Tuning the volume per atom of ZnSnAsP (I2_12_12_1) by varying the strain along [001] under uniaxial stress

A value of the strain along [001] under uniaxial stress is looked for at which the volume per atom of ZnSnAsP (I2_12_12_1) lies within 0.01 Å³ of 24.80 Å³. The calculations are done in SevenNet 0.13.0 with SevenNet-l3i5. Calculations can be run only at the following settings: -1.5, -0.75, 0, +0.75 and +1.5 %.

To begin with, a calculation is made at 0 %. It gives 24.74 Å³.
So far the result is too low. It is known that stretching a crystal usually gives it more volume. Accordingly, +0.75 % is tried next, and 24.80 Å³ is obtained.
The result is close enough to the target, 24.80 Å³, and no further runs are needed. In total, two runs were made.